Searching among crystals that contain zinc for a chosen formation energy

The aim is to find which of 12 crystals that contain zinc has a formation energy of -2.27 eV/atom, within 0.10 eV/atom. The formation energy is calculated for one candidate at a time, with SevenNet-l3i5 in SevenNet.

For each candidate, the mean nearest-neighbour distance is available from earlier calculations. The table that follows gives these values.

\begin{tabular}{lrr}
\hline
candidate & structure & mean nearest-neighbour distance (Å) \\
\hline
Mn2ZnCdTe4 & R3m & 2.73 \\
Sc4ZnCdO8 & F-43m & 2.10 \\
ZnSiO3 & Pbcm & 1.70 \\
SrZn2Sb2 & P-3m1 & 2.86 \\
MgZn2O3 & Cm & 1.99 \\
MgZnGe2O6 & C2/c & 1.82 \\
CaZnF4 & Cmmm & 2.10 \\
ZnAu & CsCl type & 2.77 \\
Zn2Co2Ru2SiGe & P-4m2 & 2.53 \\
MgZn2O3 & P3m1 & 2.00 \\
MgZn2CdO4 & Pm & 2.02 \\
MgZnCd4N4 & P4/mmm & 2.11 \\
\hline
\end{tabular}

Among crystals that contain zinc, a larger mean nearest-neighbour distance mostly goes with a higher formation energy, as earlier results show. The search uses this to choose the next candidate.

The first candidate is MgZn2O3 (Cm). Its formation energy comes out as -1.83 eV/atom. The result is above the target. The next candidate, MgZnGe2O6, has a smaller mean nearest-neighbour distance of 1.82 Å and gives -1.85 eV/atom. Since the result is too high, ZnSiO3 is chosen next for its smaller mean nearest-neighbour distance of 1.70 Å. It yields -2.24 eV/atom. With this result, the target of -2.27 eV/atom is met within the tolerance. The crystal sought has thus been found.